Using rev-vdW-DF2 in VASP, I look for the pressure at which the change in volume per atom of WMo3Te5S3 (Pm) equals -6.7 %, within 0.3 %. I can only run the calculations at 1, 2, 3 and 4 GPa, so the answer must be picked from these settings.

Starting at 3 GPa, I obtain -6.1 %.

Since the result is too high and one run shows no direction, I add a run at 1 GPa. It gives -2.5 %.

I went in the wrong direction. The next run is at 4 GPa, on the other side, and it yields -7.6 %.

The search ends without a match. The target of -6.7 % lies between the results for 3 GPa and 4 GPa, which are neighbours, yet both miss the tolerance. I report 3 GPa as the closest, with -6.1 %. Interpolating linearly between the two gives about 3.4 GPa.